### Determination of the biaxial strain in the (001) plane at which SrCaRu2O6 (I-42m) reaches a specified density

The question addressed here is what biaxial strain in the (001) plane gives SrCaRu2O6 (I-42m) a density of 5.84 g/cm³, within 0.01 g/cm³. It is answered by a sequence of MACE-MPA-0 calculations in MACE. Calculations are available only at the following settings: -2.4, -1.6, -0.8 and 0 %.

The first run, at -1.6 %, gives 5.88 g/cm³. So far the result is too high. It is known that stretching a crystal usually lowers its density. The search therefore moves to 0 %, which yields 5.80 g/cm³. A linear estimate based on the last two results places the target near -0.80 %. The closest setting that can be used is -0.8 %, and it yields 5.84 g/cm³. With this result inside the tolerance, the search is complete after three runs.